## Biaxial strain in the (0001) plane needed for a chosen mean nearest-neighbour distance in BeTe (wurtzite)

For BeTe (wurtzite), we look for the biaxial strain in the (0001) plane that brings the mean nearest-neighbour distance to 2.4379 Å, to within 0.0020 Å, using PBE calculations in Quantum ESPRESSO. The available settings are limited to -1.5, -0.75, 0, +0.75 and +1.5 %.

The first run, at 0 %, gives 2.4497 Å.
So far the result is too high, and stretching a crystal usually moves its atoms apart. That points to -0.75 %, and the run there gives 2.4368 Å.
That is within tolerance of the target, so the search stops here after two runs.